# Dependence of the maximum zone-centre phonon frequency without LO shift of SnO2 (rutile) on strain along [100] under uniaxial stress

Target: a maximum zone-centre phonon frequency without LO shift of 745.77 cm⁻¹ ± 0.50 cm⁻¹ for SnO2 (rutile). Parameter varied: strain along [100] under uniaxial stress. Method: PBEsol, Quantum ESPRESSO. The available settings are limited to -1.5, -0.75, 0, +0.75 and +1.5 %, and each run uses one of these.

Starting at +0.75 %, the calculation yields 743.67 cm⁻¹. Too low. To learn which direction raises it, the next run is at -0.75 %, which gives 748.27 cm⁻¹. A straight line through the last two runs reaches the target at about +0.07 %. The nearest available setting is 0 %, which gives 745.90 cm⁻¹. The value is within the tolerance, which ends the search after three runs.